Using UPET with PET-OMAD-S, the maximum zone-centre phonon frequency without LO shift is calculated for one candidate at a time, to find which of 12 crystals of space group Ima2 has a value of 770.2 cm⁻¹, within 20.0 cm⁻¹.

For every candidate, the mean atomic mass is already available, as shown below.

<table>
<tr><th>candidate</th><th>mean atomic mass (u)</th></tr>
<tr><td>ZnGeN2</td><td>41.51</td></tr>
<tr><td>ZrSnN2</td><td>59.49</td></tr>
<tr><td>SnCN2</td><td>39.68</td></tr>
<tr><td>ZrWGe</td><td>115.90</td></tr>
<tr><td>ZrHfIn</td><td>128.18</td></tr>
<tr><td>TiSnN2</td><td>48.65</td></tr>
<tr><td>HfMoSi</td><td>100.84</td></tr>
<tr><td>SrTaP2I</td><td>91.48</td></tr>
<tr><td>HfWSi</td><td>130.14</td></tr>
<tr><td>InTlTeSe</td><td>131.44</td></tr>
<tr><td>TaGeP2Cl</td><td>70.20</td></tr>
<tr><td>SrTaP2Br</td><td>82.08</td></tr>
</table>

Among crystals of space group Ima2, the maximum zone-centre phonon frequency without LO shift has mostly been found to decrease as the mean atomic mass becomes higher in earlier results, so this helped decide which candidate to try next.

ZrHfIn is calculated first, with a result of 246.2 cm⁻¹. This is too low, so the next candidate has a lower mean atomic mass: TaGeP2Cl, with 70.20 u. It gives 481.2 cm⁻¹. The value is too low. The next choice is therefore SnCN2, which has a lower mean atomic mass of 39.68 u, and its result is 1259.7 cm⁻¹. The last two results give a straight line. The target lies at a mean atomic mass of about 58.87 u. Of the candidates left, ZrSnN2 is closest (59.49 u). It gives 750.4 cm⁻¹. This matches the target of 770.2 cm⁻¹ within the tolerance, so the search among the crystals ends here.